Goal: among 13 crystals of three elements, find one with an elastic constant C33 of 209 GPa, within 20 GPa. Elastic constant C33 is calculated one candidate at a time with SevenNet-0 in SevenNet. Volume per atom of the candidates, from earlier calculations:

```
candidate  structure  volume per atom (Å³)
In7As6P          R3m                  29.1
Ti3CN2         P-3m1                   9.8
SrGdCu10      P6/mmm                  15.6
Ti4CrN5         R-3m                   9.6
Ca2SbF        P4/mmm                  25.5
Zn3BeS4         P3m1                  18.9
Hf2PC          P-3m1                  15.3
NiRuSi4       P4/mmm                  14.3
Sb2SeO2       I4/mmm                  17.3
ZrWN2          P-3m1                  11.0
PrLuSn6       P4/mmm                  26.7
HfZn3Al3        R-3m                  18.3
AlInO3           R3m                  11.3
```

Guide for the selection: in earlier results for crystals of three elements, volumes per atom and elastic constants C33 mostly move in opposite directions.

Zn3BeS4 is run first and gives 137 GPa.

This lies below the target. A crystal with a smaller volume per atom is tried next: SrGdCu10, at 15.6 Å³. The result is 165 GPa.

The result is below target, so NiRuSi4, with a smaller volume per atom of 14.3 Å³, is next. It gives 202 GPa.

Match found after three runs: this is the crystal that was sought.